Among 11 crystals of space group C2, we looked for one with a minimum direct gap of 1.188 eV, allowing 0.080 eV, and evaluated the candidates one by one with HSE06@PBE in GPAW. Before the calculations, the structures were relaxed with a different method, PBE+D3(BJ).

The mean atomic mass, already known for every candidate, is listed below.

| candidate | mean atomic mass (u) |
|---|---|
| ZnHg2Te3 | 141.56 |
| InPTe2S2 | 77.52 |
| ZnHg2S3 | 93.79 |
| ZnCdP2S6 | 43.21 |
| Li3AlGa2S6 | 31.63 |
| Bi4S3O3 | 98.01 |
| AlB5Sb3N3 | 40.69 |
| GaB5Sb3N3 | 44.26 |
| SiGeAs2Cl2 | 53.58 |
| P4S3O3 | 26.81 |
| ZnHg2Se3 | 117.25 |

For crystals of space group C2, earlier results show a smaller minimum direct gap mostly where the mean atomic mass is higher, so this trend guides the search.

1. The first candidate is P4S3O3, whose minimum direct gap comes out as 3.284 eV.
2. The value is above the target, and the next candidate therefore has a higher mean atomic mass. For ZnHg2Se3, with 117.25 u, the result is 1.389 eV.
3. Too high, so a higher mean atomic mass was needed next. ZnHg2Te3, with a mean atomic mass of 141.56 u, yields 1.188 eV.

This is within the tolerance, so the crystal sought has been found after three runs.